Calculations with PET-OMat-S+D3(BJ) in UPET 0.3.1 serve to determine the pressure at which AlBN2 (P3m1) reaches a lattice parameter a of 2.835 Å, within 0.003 Å. The accessible settings are limited to 0, 4, 8 and 16 GPa, and no intermediate values can be run.

The first run, at 0 GPa, gives 2.853 Å. So far the result is too high, and pressure usually shortens the lattice parameters. This points to 8 GPa as the next setting, which yields 2.821 Å. The last two runs, joined by a straight line, put the target near 4.5 GPa. 4 GPa is the closest available setting and gives 2.836 Å. Here the result falls within the tolerance, which concludes the search.